**Searching among crystals that contain lead for a given density**

Candidates from a set of 13 crystals that contain lead are calculated in turn, with PET-OMAD-S in UPET, until one has a density within 0.20 g/cm³ of 9.86 g/cm³.

The table gives the known mean atomic mass for every candidate.

| candidate | mean atomic mass (u) |
|---|---|
| MgPbSeS (P3m1) | 86 |
| Si2GePbO8 (P3m1) | 39 |
| Pb3SeS2 (I4/mmm) | 127 |
| CdAg5Pb2 (Pmm2) | 133 |
| TaGe2Pb (Pmm2) | 133 |
| YZnPb (half-Heusler) | 120 |
| SnPb3S4 (Pmm2) | 109 |
| SnPb3Te4 (Pm-3m) | 156 |
| Pb5As3H (P6_3/mcm) | 140 |
| Cs2Pb2Br3Cl3 (Pmmm) | 103 |
| CsPbI2Cl (P4/mmm) | 126 |
| Hf2W2PbS6 (P4/mmm) | 102 |
| ZnPbTe2 (I4/mcm) | 132 |

Previous results for crystals that contain lead relate the two properties. Those with a higher mean atomic mass mostly have a higher density, and this directs the choice.

The calculation for CsPbI2Cl, the first candidate, yields 4.75 g/cm³. Since the value is too low, the search moves to a higher mean atomic mass. Pb5As3H, with 140 u, gives 9.79 g/cm³. The result matches the target of 9.86 g/cm³ within the tolerance. This crystal is the one looked for.